At what biaxial strain in the (0001) plane does the band gap of Zn6Te2SeS3 (P3m1) come to 0.534 eV, within 0.007 eV? This is answered by calculations with PBE, carried out in SIESTA. Structural relaxation was done beforehand with PBEsol, and the values here were calculated on those structures. Calculations exist at -1.6, -0.8, 0, +0.8 and +1.6 %. Settings in between were not run.

A first run is made at +1.6 %. It gives 0.680 eV. The search started at one end of the available settings. That first value is too high, so the remaining candidates all lie on one side, and +0.8 % comes next. Its result is 0.652 eV. Since the last step did not go far enough, 0 % is tried next, and it gives 0.622 eV. The last two runs define a straight line that meets the target at about -2.35 %. The nearest setting available is -1.6 %, where the calculation gives 0.533 eV. That lies close enough to the target of 0.534 eV, so no further runs are needed.